# Finding the biaxial strain in the (0001) plane for a target mean nearest-neighbour distance in Al3As2P (P3m1)

We look for the biaxial strain in the (0001) plane at which Al3As2P (P3m1) has a mean nearest-neighbour distance of 2.4025 Å. A deviation of up to 0.0004 Å is accepted. The calculations use GFN1-xTB in tblite 0.8.0. The available settings are limited to 0, +0.5, +1 and +1.5 %.

The search starts at 0 %. The result is 2.3941 Å. At this point the value is too low. The relevant fact is that stretching a crystal usually moves its atoms apart. This points to +0.5 % as the next setting. The run gives 2.3971 Å. By a linear estimate, the target lies at about +1.40 %. We take the nearest available setting, +1.5 %. The result is 2.4025 Å. The result falls inside the tolerance. The search is complete.